Films with (110) faces: locating a target ionisation energy

Problem: find one of 9 films with (110) faces with an ionisation energy of 6.453 eV, allowing 0.100 eV. Calculations use HSE03 in VASP, one candidate at a time. The geometries used here come from an earlier relaxation with PBE. The band gap of each candidate is known from earlier calculations and is listed below.

| candidate | crystal structure | film | band gap (eV) |
|---|---|---|---|
| GaSb(110) | zinc blende | 13.2 Å | 0.9 |
| YScN2(110) | P4/mmm | 9.5 Å | 0.9 |
| CsRbClF(110) | P4mm | 12.6 Å | 5.6 |
| TiS2(110) | Pca2_1 | 12.7 Å | 1.2 |
| AlN(110) | zinc blende | 6.2 Å | 3.4 |
| Mg4SnPb(110) | – | 10 Å, Sn at the surface | 0.3 |
| ScInN2(110) | P4/mmm | 9.2 Å | 0.6 |
| InSb(110) | zinc blende | 14.1 Å | 0.8 |
| Rb2KScH6(110) | Fm-3m | 13.0 Å | 3.7 |

In earlier results for films with (110) faces, crystals with a larger band gap mostly have a higher ionisation energy. This rule, which applies to films with (110) faces, directs the search. For TiS2(110), the first candidate, the calculation gives 5.851 eV. This is too low, so a crystal with a larger band gap is tried next: AlN(110), whose band gap is 3.4 eV. It gives 6.452 eV. This is the required crystal. The search took two runs.